Which of the films with (11-20) faces that contain oxygen has the wanted work function

Among 12 films with (11-20) faces that contain oxygen, which has a work function of 2.9 eV? We accept a deviation of 0.1 eV. The work function comes from PBEsol calculations in the unnamed code, one candidate at a time.

Earlier calculations give the mean nearest-neighbour distance of each candidate:

| candidate | crystal structure | film | mean nearest-neighbour distance (Å) |
|---|---|---|---|
| LiFeO2(11-20) | R-3m | 8.4 Å | 1.909 |
| Ti6NO2(11-20) | P-31m | 5.1 Å | 1.994 |
| LiNiSO(11-20) | P3m1 | 7.5 Å | 1.929 |
| RuO3(11-20) | P6_322 | 11.8 Å | 1.822 |
| LiTiO2(11-20) | R-3m | 8.6 Å | 1.958 |
| NaMoO2(11-20) | R-3m | 8.5 Å | 2.097 |
| TiAlBi2O6(11-20) | R-3 | 8.3 Å | 1.949 |
| MoGeO2(11-20) | R-3m | 5.6 Å | 2.026 |
| Pr2SeO2(11-20) | P-3m1 | 3.9 Å | 2.310 |
| In2AgAuO4(11-20) | P-6m2 | 6.6 Å | 2.050 |
| BaRu2O6(11-20) | P-31m | 10.6 Å | 1.948 |
| LiOsO3(11-20) | R-3c | 7.6 Å | 1.861 |

Earlier results for films with (11-20) faces that contain oxygen link the two properties: a larger mean nearest-neighbour distance usually means a smaller work function. We use this to choose.

First comes In2AgAuO4(11-20), with a result of 4.7 eV.

We need to come down, so we choose Pr2SeO2(11-20), whose mean nearest-neighbour distance is larger, at 2.310 Å. This gives 2.9 eV.

The target was 2.9 eV, and this crystal meets it. We stop after two runs.